Target: a density of 8.774 g/cm³ for Hf2NbIrO8 (Cmm2), within 0.010 g/cm³. Calculations with PET-OMat-S in UPET 0.3.1 search over strain along [100] under uniaxial stress. Available settings for runs: -2.4, -1.2, 0, +1.2 and +2.4 %, and none in between.

A first calculation at 0 % yields 8.705 g/cm³.
The value so far is too low. Since stretching a crystal usually lowers its density, the next run uses -2.4 %, which gives 8.845 g/cm³.
A linear estimate from the last two runs puts the target near -1.2 %. The closest setting, -1.2 %, yields 8.777 g/cm³.
This is within tolerance of the target, 8.774 g/cm³, and the search ends after three runs.